The question was at which biaxial strain in the (100) plane the mean nearest-neighbour distance of Hf3Nb3C5 (Cm) reaches 2.1495 Å, within 0.0007 Å. We answered it with PBE calculations in VASP 6.6.1. Only the settings -3, -2, -1 and 0 % were available for the runs.

The search began at 0 %. The result was 2.1632 Å. Because stretching a crystal usually moves its atoms apart and the last result was too high, the next setting followed directly: -1 %. Its run gave 2.1589 Å. From a linear estimate through the last two runs, the target lay at about -3.2 %. We ran the nearest available setting, -3 %, and got 2.1498 Å. That result met the target of 2.1495 Å, and no further runs were made.

For reference, all runs are given below in the order in which they were performed.

```
strain (%),mean nearest-neighbour distance (Å)
0,2.1632
-1,2.1589
-3,2.1498
```